For Si3GeO8 (P3), the pressure is changed until the density is 2.67 g/cm³, within 0.02 g/cm³. All runs are done with PET-OMAD-S+D3(BJ) in UPET. Only the values 0, 1.5, 3 and 6 GPa can be sampled in the calculations.

We start at 0 GPa. The result is 2.49 g/cm³. The value so far is too low. We know that pressure raises the density. The next run therefore used 1.5 GPa. It gave 2.59 g/cm³.

The last two runs, joined by a straight line, point to about 2.7 GPa. At 3 GPa, the nearest available setting, the result is 2.67 g/cm³. The value is within the tolerance. No further runs are needed. The search took three runs.